Finding among crystals that contain rubidium a crystal with a given volume per atom

The aim is to find, among 13 crystals that contain rubidium, a crystal with a volume per atom of 15.6 Å³, accepted within 0.9 Å³. Each candidate is calculated separately with PBEsol, using VASP. Each candidate's mean atomic mass is already known. The table below lists these values.

| candidate | structure | mean atomic mass (u) |
|---|---|---|
| CsRb2ScF6 | I4/m | 46 |
| Cs3RbBr4 | Im-3m | 100 |
| RbCu4Te3 | P4/mmm | 90 |
| Cs3RbH4 | Pm-3m | 61 |
| Rb4ZnAsP | R3m | 73 |
| RbNb2O5 | Cmmm | 44 |
| Rb6IBr5 | C2/m | 87 |
| RbKAl2Ge2O8 | P3 | 32 |
| Rb2PdCl6 | Fm-3m | 54 |
| RbSb2 | cubic Laves | 110 |
| RbKAl2Br8 | Cmmm | 68 |
| RbAg2SbTe4 | I-42m | 117 |
| Rb2ZnSeSO6 | R-3m | 40 |

Previous results for crystals that contain rubidium point to a common trend, in which candidates with a higher mean atomic mass mostly have a larger volume per atom. This trend is used to pick the next candidate.

The first crystal to be calculated is CsRb2ScF6, and the result is 20.2 Å³. To bring the value down, the next candidate should have a lower mean atomic mass. The choice is RbKAl2Ge2O8, at 32 u, which gives 15.9 Å³. This value matches 15.6 Å³ within the tolerance, so this crystal is the one that was looked for.